To find the biaxial strain in the (110) plane that brings the maximum zone-centre phonon frequency without LO shift of SiO2 (rutile) to 893.6 cm⁻¹, within a tolerance of 4.0 cm⁻¹, a sequence of PBEsol calculations was run with Quantum ESPRESSO. It should be kept in mind that the available settings are limited to 0, +1.5, +3 and +4.5 %.

The opening run is made at +3 % and returns 883.8 cm⁻¹.

Being too low, the value calls for a second run to find the direction, and at +1.5 % this yields 901.6 cm⁻¹. No available setting satisfies the target of 893.6 cm⁻¹. The results for the adjacent settings +1.5 % and +3 % lie on either side of it without coming within the tolerance, and the nearer of them, +1.5 %, gives 901.6 cm⁻¹. Interpolating linearly between the two suggests that the target would be reached at about +2.2 %.